## Searching films with (11-20) faces for a target surface energy

The search covers 12 films with (11-20) faces, looking for a surface energy of 2.983 J/m² with a tolerance of 0.100 J/m². Each candidate is calculated separately with PBE in GPAW. The table below lists the mean nearest-neighbour distance of every candidate, taken from earlier calculations.

<table>
<tr><th>candidate</th><th>crystal structure</th><th>film</th><th>mean nearest-neighbour distance (Å)</th></tr>
<tr><td>CuInS2(11-20)</td><td>P3m1</td><td>7.9 Å</td><td>2.3380</td></tr>
<tr><td>NbVC(11-20)</td><td>P3m1</td><td>7.6 Å</td><td>2.0306</td></tr>
<tr><td>InHg(11-20)</td><td>R-3m</td><td>7.4 Å</td><td>3.0833</td></tr>
<tr><td>Nb2C(11-20)</td><td>CdI2 type</td><td>4.7 Å</td><td>2.0978</td></tr>
<tr><td>Al2GaP3(11-20)</td><td>P3m1</td><td>5.8 Å</td><td>2.3615</td></tr>
<tr><td>Al3AsP2(11-20)</td><td>P3m1</td><td>9.9 Å</td><td>2.3761</td></tr>
<tr><td>Tl3ICl2(11-20)</td><td>P-6m2</td><td>9.2 Å</td><td>3.0743</td></tr>
<tr><td>Na3I2Cl(11-20)</td><td>P-3m1</td><td>4.4 Å</td><td>2.8414</td></tr>
<tr><td>B2SbAs(11-20)</td><td>P3m1</td><td>5.3 Å</td><td>2.0864</td></tr>
<tr><td>ZnHgTeSe(11-20)</td><td>R3m</td><td>8.8 Å</td><td>2.5726</td></tr>
<tr><td>YInP2(11-20)</td><td>R-3m</td><td>4.0 Å</td><td>2.5836</td></tr>
<tr><td>Li2ZnSi3(11-20)</td><td>P3m1</td><td>8.1 Å</td><td>2.4847</td></tr>
</table>

The choice is guided by earlier results for films with (11-20) faces: in these, a larger mean nearest-neighbour distance mostly comes with a lower surface energy. First, Li2ZnSi3(11-20) is calculated, giving a surface energy of 0.758 J/m². A value that is too low calls for a smaller mean nearest-neighbour distance, so NbVC(11-20), whose mean nearest-neighbour distance is 2.0306 Å, is calculated next, giving 3.020 J/m². With this result the crystal sought is found, and no further candidates are examined.